**The effective hole mass of crystals that contain indium and the search for a target value**

Which of 8 crystals that contain indium has an effective hole mass of 0.26 mₑ, within 0.03 mₑ? The effective hole mass is calculated with vdW-DF-cx in SIESTA 5.4.2, one candidate at a time.

Known band gaps of the candidates, from earlier calculations:

| candidate | structure | band gap (eV) |
|---|---|---|
| AlInAs2 | R3m | 0.5 |
| Sc2Al3InN6 | Cm | 1.6 |
| GaInS2 | P-6m2 | 1.0 |
| GaInS2 | R3m | 0.9 |
| Sc2GaInS6 | R3 | 1.6 |
| Sc2GaInSe6 | R3 | 1.1 |
| Ga6In2Te3Se5 | P3m1 | 0.3 |
| Na10In2Se3S5 | P1 | 1.8 |

In earlier results for crystals that contain indium, band gaps and effective hole masses mostly rise together, a larger band gap going with a larger effective hole mass. This guides the choice.

First: Ga6In2Te3Se5, giving 0.11 mₑ. The result is too low. AlInAs2, with the larger band gap of 0.5 eV, follows and gives 0.10 mₑ. AlInAs2 moves away from the target, so band gap is not the only factor. Continuing. Since the result is too low, a larger band gap is required. The candidate GaInS2 (R3m) (0.9 eV) gives 0.28 mₑ. This crystal is therefore the answer, found after three runs.